# Selecting a crystal by maximum zone-centre phonon frequency without LO shift among crystals that contain neodymium

This search looks among 10 crystals that contain neodymium for a maximum zone-centre phonon frequency without LO shift of 116.83 cm⁻¹, within 20.00 cm⁻¹, calculating one candidate at a time with PET-OMat-S in UPET 0.3.1. Values of the volume per atom from earlier calculations are collected below for all candidates.

```
candidate	volume per atom (Å³)
NdFeCuSi3 (P-6m2)	15.0
LaNdCrGa6 (F-43m)	19.9
NdNiO3 (cubic perovskite)	11.2
NdIrGe3 (I4mm)	20.0
LiNd2AgAs4 (P-4m2)	21.5
Na2NdBiSb (P4/nmm)	30.5
LiNd2AgSb4 (P-4m2)	25.8
NdS (rock salt)	23.8
LaNdH6 (R-3m)	10.4
LaNdBi2 (R-3m)	35.8
```

In earlier results for crystals that contain neodymium, crystals with a larger volume per atom mostly show a lower maximum zone-centre phonon frequency without LO shift, and the candidates are chosen accordingly.

NdFeCuSi3 is the first candidate. Its maximum zone-centre phonon frequency without LO shift is 411.67 cm⁻¹. Too high. Next comes LiNd2AgAs4, whose volume per atom is larger at 21.5 Å³, and it gives 343.91 cm⁻¹. LiNd2AgSb4 follows, as its volume per atom of 25.8 Å³ is larger and the last result was too high. The result is 321.35 cm⁻¹. Since the result is too high, Na2NdBiSb is chosen for its larger volume per atom (30.5 Å³). It gives 287.15 cm⁻¹. Since the result is too high, LaNdBi2 is chosen for its larger volume per atom (35.8 Å³). It gives 127.57 cm⁻¹. With the target of 116.83 cm⁻¹ met within the tolerance, this crystal is the one that was looked for.